The aim is to find, among 15 crystals that contain arsenic, a crystal with an elastic constant C11 of 90.66 GPa within 6.00 GPa. Candidates are calculated one after another with PET-OMAD-S in UPET. The table lists the volume per atom of each candidate, taken from earlier calculations.

```json
[
  {"candidate": "Ga3Sb2As", "structure": "I-4m2", "volume per atom (Å³)": 26.50},
  {"candidate": "TaVSi2As2", "structure": "P4mm", "volume per atom (Å³)": 14.96},
  {"candidate": "In8Sb4As3P", "structure": "P3m1", "volume per atom (Å³)": 30.96},
  {"candidate": "In5As3N2", "structure": "R3m", "volume per atom (Å³)": 22.72},
  {"candidate": "SrAl2As2", "structure": "P6_3/mmc", "volume per atom (Å³)": 24.35},
  {"candidate": "In2SbAs", "structure": "P3m1", "volume per atom (Å³)": 31.38},
  {"candidate": "WSiAs", "structure": "P4/nmm", "volume per atom (Å³)": 15.13},
  {"candidate": "Al4As3P", "structure": "I-42m", "volume per atom (Å³)": 22.24},
  {"candidate": "GaIn3As4", "structure": "P-4m2", "volume per atom (Å³)": 26.83},
  {"candidate": "LiAsSe2", "structure": "R3m", "volume per atom (Å³)": 20.63},
  {"candidate": "Al2Ga2InAs5", "structure": "I-4m2", "volume per atom (Å³)": 23.85},
  {"candidate": "Au3As", "structure": "Cu3Au type", "volume per atom (Å³)": 17.41},
  {"candidate": "AlIn2As2N", "structure": "I-4m2", "volume per atom (Å³)": 21.69},
  {"candidate": "ZnSnAs2", "structure": "I-42d", "volume per atom (Å³)": 25.06},
  {"candidate": "Al2InAs3", "structure": "I-4m2", "volume per atom (Å³)": 24.55}
]
```

The choice here is guided by earlier results for crystals that contain arsenic: a larger volume per atom mostly comes with a lower elastic constant C11. Calculating Al4As3P first gives an elastic constant C11 of 103.91 GPa. This is too high, so a crystal with a larger volume per atom is tried next: Al2Ga2InAs5, whose volume per atom is 23.85 Å³. It gives 113.40 GPa. The rule of thumb did not hold for Al2Ga2InAs5, whose result lies further from the target. The volume per atom alone does not decide the outcome, and the search continues. Since the value is too high, we turn to Ga3Sb2As, with a larger volume per atom of 26.50 Å³. The result is 98.44 GPa. A linear estimate based on the last two results points to a volume per atom of about 27.88 Å³, and GaIn3As4, the nearest remaining candidate at 26.83 Å³, yields 92.73 GPa. The result is close enough to 90.66 GPa, so this crystal is the one the search was looking for.